We have been working through 12 crystals of space group P4/mmm to find one with a mean nearest-neighbour distance of 2.2445 Å, within 0.0200 Å, by calculating the mean nearest-neighbour distance of each candidate in turn with PBEsol in VASP. The table below gives the mean atomic mass of each candidate, which was known before the search began.

| candidate | mean atomic mass (u) |
|---|---|
| Hf2SiC | 99 |
| MgPb3O4 | 89 |
| Sc2CuAg | 65 |
| NbRu2Mo | 98 |
| CoRh | 81 |
| Co2AuSn | 108 |
| CuIr2W | 158 |
| KZr2BiO6 | 53 |
| ZrSiCN | 36 |
| KLaCd2O4 | 58 |
| Ti6AlGaC2 | 41 |
| Al2CoOs | 76 |

Among crystals of space group P4/mmm, a higher mean atomic mass has generally gone together with a larger mean nearest-neighbour distance in earlier results, so the search was steered accordingly.

Our starting point was Sc2CuAg, for which the calculation gave 2.8632 Å.

That was higher than wanted, so the search continued with ZrSiCN, which has a lower mean atomic mass at 36 u. Its result was 2.1605 Å.

The last two results, joined by a straight line, suggest a mean atomic mass of about 39 u. The nearest remaining candidate is Ti6AlGaC2 (41 u), for which we found 2.2342 Å.

With this result the sought crystal had been found, and no further candidates were examined.